The question is at which biaxial strain in the (0001) plane the strain normal to the plane of Al2GaIn2N5 (R3m) reaches 0.63 %, within 0.10 %. We answer it with PET-OMAD-S+D3(BJ) calculations in UPET 0.3.1. The available runs are at -2.4, -1.2, +1.2 and +2.4 % only.

Starting from +2.4 %, we obtain −1.26 %. The current value is too low, and a crystal that is stretched in a plane usually gets thinner across it. So the next run uses −1.2 %. The result is 0.63 %. That lands within the tolerance around the target 0.63 %, and we stop.